## Screening of crystals that contain titanium for a target maximum zone-centre phonon frequency without LO shift

The question is which of 15 crystals that contain titanium has a maximum zone-centre phonon frequency without LO shift of 254.0 cm⁻¹, within 20.0 cm⁻¹. The maximum zone-centre phonon frequency without LO shift is calculated for one candidate at a time with PBEsol in the unnamed plane-wave code. The mean atomic mass of each candidate is already known and is listed in the following table.

```
candidate           mean atomic mass (u)
TiTaCu (P4/nmm)                       97
CdTiO3 (R3c)                          42
TiVIrMo (F-43m)                       97
Hf2TiC2N (P-3m1)                      74
TiMoC (R3m)                           52
Ti3C2N (P-3m1)                        30
TiZnCuAgS4 (I-4)                      52
TiTaNbN3 (I4mm)                       61
Ti3Co4Pt (R-3m)                       72
Ti2NiW (P4/mmm)                       85
Ti2MoN3 (I4/mmm)                      39
TiAlNiIr (P4mm)                       81
SrTiO3 (P6_3/mmc)                     37
Ti2IrSi2 (P4/mbm)                     69
Ti6AlGaC2 (P4/mmm)                    41
```

Earlier results for crystals that contain titanium show that those with a higher mean atomic mass mostly have a lower maximum zone-centre phonon frequency without LO shift. This guides the choice of the next candidate. TiTaNbN3 is calculated first and gives 618.5 cm⁻¹. Since the value is too high, the search moves to a higher mean atomic mass and takes TiTaCu (97 u), which yields 258.6 cm⁻¹. Since this crystal matches the target of 254.0 cm⁻¹, the search concludes with it.